We search 12 crystals of four elements for a formation energy of -0.41 eV/atom within 0.07 eV/atom, running PBEsol in VASP on one candidate after another.

We already know the volume per atom of each candidate from earlier calculations, listed here.

| candidate | structure | volume per atom (Å³) |
|---|---|---|
| AlGa2PN2 | I-4m2 | 13.49 |
| GaInAu2S6 | P1 | 21.97 |
| TaCu3SeS3 | R3m | 20.52 |
| LaGaInCo | Cmmm | 20.90 |
| ScAl2Ga3N6 | P3m1 | 11.53 |
| In4Cu4Se7S | Imm2 | 23.70 |
| Sc2AlGa3N6 | Cm | 12.16 |
| Ag2WGeSe6 | R3 | 22.11 |
| Li2InRhO4 | P-3m1 | 12.50 |
| Na4VInO6 | Cm | 14.87 |
| Zr2Hf3SnO2 | C2 | 17.34 |
| BaYMn2O5 | P4/mmm | 12.33 |

Earlier results for crystals of four elements show that a larger volume per atom mostly goes with a higher formation energy. This guides the choice of the next candidate.

The first candidate is TaCu3SeS3, with a formation energy of -0.59 eV/atom.

That is too low, so the next candidate has a larger volume per atom: GaInAu2S6, at 21.97 Å³. It gives -0.29 eV/atom.

The linear estimate from the last two results points to a volume per atom near 21.39 Å³. We take LaGaInCo (20.90 Å³), the nearest of those left, and get -0.38 eV/atom.

That value meets the target, which identifies this crystal and ends the search.